The task is to find the strain along [111] under uniaxial stress for which the volume per atom of LiMg2Ag (Heusler) equals 18.75 Å³, allowing 0.01 Å³. Runs are done with MACE-MPA-0 in MACE 0.3.16. Only -0.75, 0, +0.75 and +1.5 % can be run, and nothing else is available.

Began at 0 % and got 18.56 Å³. +1.5 % next, because the value is too low and stretching a crystal usually gives it more volume. Result: 18.75 Å³. This is close enough to 18.75 Å³, so the search ends here, after two runs.